Target minimum direct gap among crystals that contain nitrogen

This record asks which of 9 crystals that contain nitrogen has a minimum direct gap of 3.0 eV, to within 0.1 eV. The minimum direct gap is calculated for one candidate at a time with rev-vdW-DF2 in VASP.

Earlier calculations give the following values of volume per atom for the candidates:

| candidate | structure | volume per atom (Å³) |
|---|---|---|
| Al2B3N5 | Fmm2 | 10.37 |
| AlInBN3 | Cmcm | 11.10 |
| Ge2NF | Pmn2_1 | 14.69 |
| AlB3AsN3 | Imm2 | 11.79 |
| InB7N8 | Cmm2 | 9.77 |
| ScB2N3 | P6_3/mcm | 13.24 |
| BN | zinc blende | 5.92 |
| SnH4N2F2 | C2/m | 9.47 |
| ScAlB2N4 | P3m1 | 8.66 |

Among crystals that contain nitrogen, a larger volume per atom has mostly gone with a smaller minimum direct gap in earlier results. The search used this as a guide.

The first candidate is BN, with a minimum direct gap of 8.8 eV. As the result exceeds the target, the next candidate has a larger volume per atom. AlInBN3 (11.10 Å³) yields 1.2 eV. Draw a straight line through the last two results. It reaches the target near a volume per atom of 9.87 Å³. The closest remaining candidate is InB7N8 (9.77 Å³), and it gives 2.7 eV. On a linear estimate the target corresponds to a volume per atom of about 9.50 Å³. Among those left, SnH4N2F2 lies closest with 9.47 Å³. Its result is 3.1 eV. That matches 3.0 eV closely enough, so the search stops after four runs.